## Matching a target degree of spin polarisation near the Fermi level across crystals that contain vanadium

Among 13 crystals that contain vanadium, we look for a degree of spin polarisation near the Fermi level of 84.0 %, within 3.0 %. One candidate at a time, r2SCAN+rVV10 calculations in VASP 6.6.1 give the degree of spin polarisation near the Fermi level. A relaxation with PBEsol provides the crystal structures for these calculations. The following table gives the mean atomic mass, known in advance, for each candidate.

\begin{tabular}{lrr}
\hline
candidate & structure & mean atomic mass (u) \\
\hline
V2SnPbO6 & Fm-3m & 52.38 \\
LuVO3 & Imma & 54.78 \\
Sr2VBiO6 & P4/mmm & 53.12 \\
YVO3 & Imma & 37.57 \\
V2Te2S & P-6m2 & 77.83 \\
VSn2 & P6\_422 & 96.12 \\
TaVO4 & I-4m2 & 49.31 \\
VGeSnC & P3m1 & 63.57 \\
NdVO3 & cubic perovskite & 48.64 \\
VPtTe4 & P2/m & 126.07 \\
Mg4VN4 & P-43m & 22.69 \\
BaNdV2O5 & P4/mmm & 51.49 \\
NdV2PbO5 & P4/mmm & 59.26 \\
\hline
\end{tabular}

Among crystals that contain vanadium, a higher mean atomic mass mostly goes with a lower degree of spin polarisation near the Fermi level, according to earlier results. This guides which candidate we try.

We start with LuVO3, which gives 100.0 %.

Too high, so we pick VGeSnC, with a higher mean atomic mass of 63.57 u, and get 21.9 %.

Fitting a straight line to the last two results gives about 56.58 u for the mean atomic mass. The closest candidate left is NdV2PbO5 (59.26 u), which yields 81.4 %.

This crystal matches the target of 84.0 %, and the search ends.